Target: a minimum direct gap of 7.959 eV ± 0.050 eV for SiO2 (rutile). Setting varied: pressure. Method: G0W0@PBE, run in ABINIT. Structures had been relaxed with PBEsol before these calculations. Only the settings 0, 4, 8 and 16 GPa are available for runs.

The first run, at 16 GPa, gives 8.854 eV. An extreme setting was tried first, and its value is too high. The search therefore moves to the remaining side, starting with 8 GPa, which yields 8.416 eV.

By a straight line through the last two points, the target lies at about −0.3 GPa. 0 GPa is nearest and gives 7.942 eV. The target 7.959 eV is met within the tolerance, and the search ends.

All runs described above, in the order they were made:

| pressure (GPa) | minimum direct gap (eV) |
|---|---|
| 16 | 8.854 |
| 8 | 8.416 |
| 0 | 7.942 |